## Which biaxial strain in the (110) plane gives Be2Ge (antifluorite) the mean nearest-neighbour distance we want

What biaxial strain in the (110) plane puts the mean nearest-neighbour distance of Be2Ge (antifluorite) at 2.3254 Å? Within 0.0008 Å is good enough. We try settings one by one with PBEsol in VASP 6.6.1. We can't pick any setting we like. We can run at 0, +0.75, +1.5 and +2.25 %, and only there.

First run: 0 %. Result: 2.3095 Å. Our value is too low. Because stretching a crystal usually moves its atoms apart, the next step is +0.75 %. It gives 2.3139 Å. The straight line through the last two results reaches the target near +2.71 %. So next is +2.25 %, the closest we have. That gives 2.3249 Å. This one is within the tolerance. So we are finished. It took three runs.